Finding the pressure at which ReB2 (P6_3/mmc) reaches a wanted volume per atom

For ReB2 (P6_3/mmc), we ask which pressure gives a volume per atom of 8.626 Å³, with a tolerance of 0.009 Å³, and answer it with LDA runs in GPAW 26.7.0. Runs can be performed at 0, 2, 4 and 8 GPa, but not at any intermediate setting.

At 0 GPa, the first result is 8.806 Å³. Because pressure lowers the volume per atom, a value that is too high points toward 2 GPa. That run gives 8.758 Å³. By a linear estimate the target lies near 7.5 GPa. The nearest setting we can use is 8 GPa, which gives 8.622 Å³. This matches the target of 8.626 Å³ within the tolerance, so the search ends.